Using the biaxial strain in the (0001) plane to reach a target in-plane stress for ZnS (wurtzite)

Here we want to know what biaxial strain in the (0001) plane brings the in-plane stress of ZnS (wurtzite) to 2.60 GPa, within a tolerance of 0.30 GPa. Each step is a calculation with PET-OMat-S using UPET. For this question, the allowed settings are -2, -1, +1 and +2 %. A run at any other setting is not possible.

Our first try is at -1 %, and it gives -1.51 GPa. So far the value is too low. Since more stretching needs more tensile stress, the next setting should lie on the side this points to, so we try +2 %. It gives 2.71 GPa. That is within the tolerance of the target, so the search is finished.